Which pressure yields the wanted lattice parameter c in GaB5P3N3 (Amm2)

At what pressure does the lattice parameter c of GaB5P3N3 (Amm2) reach 5.196 Å, within 0.001 Å? Calculations with PBE+D3(BJ) in CP2K answer this. Runs are possible only at 0, 0.5, 1 and 1.5 GPa.

A first calculation at 0 GPa gives 5.201 Å. So far the result is too high. We know that pressure usually shortens the lattice parameters. That points to 0.5 GPa, which gives 5.196 Å. Close enough to the target of 5.196 Å. The search ends after two runs.